The question was which of 10 films that contain germanium has an electron affinity of 3.271 eV, to within 0.040 eV. I calculated the electron affinity for one candidate at a time with PBEsol in GPAW with local orbitals. I should mention that the crystal structures were relaxed beforehand with r2SCAN, not with the method used here.

The table below gives the band gap for each candidate, taken from earlier calculations.

```
candidate,crystal structure,film,band gap (eV)
Si2Ge2SnC(11-20),P3m1,3.8 Å,0.62
GeSn(10-10),wurtzite,"3.7 Å, H-capped",1.41
MgGeP2(110),I-42d,6.1 Å,0.53
SiGe(100),Ama2,"7.8 Å, H-capped",1.16
Sc2GeTe4(100),I-4m2,5.8 Å,0.83
Ge2BiSbTe5(010),Cm,12.1 Å,0.65
CdGeP2(110),I-42d,4.0 Å,1.19
Si2GeSnC2(11-20),P3m1,3.5 Å,0.90
Ge6TeSe5(010),Cm,11.9 Å,0.87
SiGeSn2(11-20),P3m1,"8.4 Å, H-capped",0.98
```

I chose candidates with one trend in mind: in earlier results for films that contain germanium, those with a larger band gap tend to have a smaller electron affinity.

For SiGeSn2(11-20), the first candidate, the electron affinity came out as 3.432 eV.

Since the result is above the target, I picked SiGe(100), whose band gap is larger, at 1.16 eV. It came out at 3.282 eV.

This crystal fits the target, so no further candidates needed checking.